Here is the search for a band gap of 3.380 eV, within 0.100 eV, among 12 crystals of space group I-4. The band gap was calculated for one candidate at a time, with r2SCAN in VASP. I should mention that the crystal structures were relaxed beforehand with LDA, not with the method used here. For guidance, the table below gives the known mean atomic mass of each candidate.

```
candidate,mean atomic mass (u)
HfGe5N8,47
SrHfTiPbO6,62
MgGePb2N4,71
BaCaHfTiO6,50
Pd3P,88
SrTiSnPbO6,56
SiGe5N8,36
Zn2SiGeP4,44
Be2SiSnN4,28
Pd3Sb,110
Sc2CdS4,47
Hg2GeSe4,113
```

I chose candidates with one trend in mind: in earlier results for crystals of space group I-4, those with a higher mean atomic mass tend to have a smaller band gap. SrHfTiPbO6 was calculated first and gave a band gap of 2.941 eV. That is too low, so the next candidate had a lower mean atomic mass: SrTiSnPbO6, at 56 u. It gave 3.313 eV. This crystal fits the target, so no further candidates needed checking.